The task is to find the biaxial strain in the (001) plane that brings the density of TaVSi4 (P2) to 6.905 g/cm³, within 0.020 g/cm³. Each run uses LDA in the unnamed plane-wave code. Runs are possible at 0, +1, +2 and +3 % only.

The search begins at +2 %, which yields 7.002 g/cm³. The current value is too high. It is known that stretching a crystal usually lowers its density. This points the search to +3 %, and the run there gives 6.891 g/cm³. This result is close enough to 6.905 g/cm³, and the search ends after two runs.